Setting the pressure for a target mean nearest-neighbour distance in Hf2TiO6 (I4/mmm)

We look for the pressure that gives Hf2TiO6 (I4/mmm) a mean nearest-neighbour distance of 2.1138 Å, within 0.0010 Å, using PBEsol calculations in VASP. The available runs cover 0, 4, 8 and 12 GPa and nothing in between.

The first run, at 0 GPa, gives 2.1341 Å. So far the result is too high, and pressure usually brings the atoms closer together. That points the search toward 8 GPa, where the value becomes 2.1137 Å.

The value meets the target of 2.1138 Å within the tolerance. The search is complete after two runs. To hit 2.1138 Å exactly, interpolation between the runs suggests a setting of about 7.96 GPa.